We search for the biaxial strain in the (001) plane that brings the minimum direct gap of Sc2AlN3 (Immm) to 1.585 eV within 0.004 eV, using PBEsol in the unnamed code. We can run calculations only at -0.5, 0, +0.5 and +1 %.

A first calculation at 0 % returns 1.528 eV. That lies below the target. One run cannot show which way to move, so the next run goes to +1 % and gives 1.584 eV. This is close enough to 1.585 eV to meet the tolerance, so no further runs follow.